This search runs through 9 crystals that contain platinum to find a density of states near the Fermi level of 0.574 states/eV per atom, allowing 0.020 states/eV per atom. Calculations with PBEsol in CP2K 2026.2 are done for one crystal at a time. The structures used here are those obtained by relaxation with rev-vdW-DF2. The mean atomic mass of each candidate is already known and is listed below.

```
candidate	mean atomic mass (u)
TiPtTe2Se2 (P-3m1)	109
ZrPtMoSe6 (R3)	95
VPtS4 (P-3m1)	62
PtSnPbC (P3m1)	133
TaPtTe4 (P2/m)	148
NbPtTe4 (P2/m)	133
HfPtMoSe6 (R3)	105
TaPtS4 (P2/m)	84
TiPtS4 (P-3m1)	62
```

For crystals that contain platinum, earlier results indicate that the density of states near the Fermi level is mostly higher where the mean atomic mass is higher. This serves as a guide. The search starts with VPtS4, which gives 0.348 states/eV per atom. The result falls short of the target. The next candidate should have a higher mean atomic mass, and ZrPtMoSe6, at 95 u, is chosen. It yields 0.831 states/eV per atom. A straight line through the two most recent points reaches the target at a mean atomic mass of roughly 77 u. The nearest candidate left is TaPtS4, at 84 u, and its result is 0.544 states/eV per atom. The search yields no result. By the rule of the search and the values obtained so far, the required mean atomic mass is between 84 u and 95 u. The candidates not yet tried all fall outside this range. The closest value, 0.544 states/eV per atom, belongs to TaPtS4.